At which uniaxial strain along z does the shortest interatomic distance of ZnS (zinc blende) come to 2.348 Å, within 0.002 Å? We answer this with PBE calculations in the unnamed code. Calculations can be run at -3, -2.5, -2, -1.5, -1, -0.5, 0, +0.5, +1, +1.5, +2 and +2.5 % and at no other settings.

Starting at +1 % gives 2.365 Å.

It is known that stretching a crystal usually moves its atoms apart. With the value too high, the next setting is -0.5 %, and it gives 2.353 Å.

The last two runs, joined by a straight line, point to about -1.13 %. The nearest setting available is -1 %, which gives 2.349 Å.

The result meets the target of 2.348 Å within tolerance, and the search is complete.

Summary of all runs so far, in the order they were made:

| strain (%) | shortest distance (Å) |
|---|---|
| 1 | 2.365 |
| -0.5 | 2.353 |
| -1 | 2.349 |